Finding the strain along [100] under uniaxial stress that gives AlGa2In3P6 (Cm) a chosen band gap

This section describes a search for the strain along [100] under uniaxial stress that brings the band gap of AlGa2In3P6 (Cm) to 2.197 eV, within a tolerance of 0.008 eV. All runs used PBE0@PBE in GPAW. The crystal structures used here had been relaxed beforehand with r2SCAN. Runs could be performed only at -1, 0, +1 and +2 %.

Starting at 0 %, we obtain 2.323 eV. The value is above the target. Since one run alone cannot tell us which way to go, we tried +2 % next and obtained 2.199 eV. With this, the target of 2.197 eV is met within the tolerance, and the search is finished after two runs.